Finding the pressure that gives Rh (fcc) a chosen shortest interatomic distance

The aim is to find the pressure at which Rh (fcc) has a shortest interatomic distance of 2.632 Å, to within 0.010 Å. Each trial setting is calculated with PBE using the unnamed code. Runs are available at -1, 0, 3, 15, 30, 50, 75 and 100 GPa and at no other settings.

The first run, at 0 GPa, gives 2.710 Å. The value obtained so far is too high. Since pressure usually brings the atoms closer together, the next run uses 50 GPa, which gives 2.588 Å. Fitting a straight line through the last two runs, we expect the target near 32.0 GPa. The closest setting available is 30 GPa, and there the result is 2.627 Å. With this result inside the tolerance, we stop after three runs.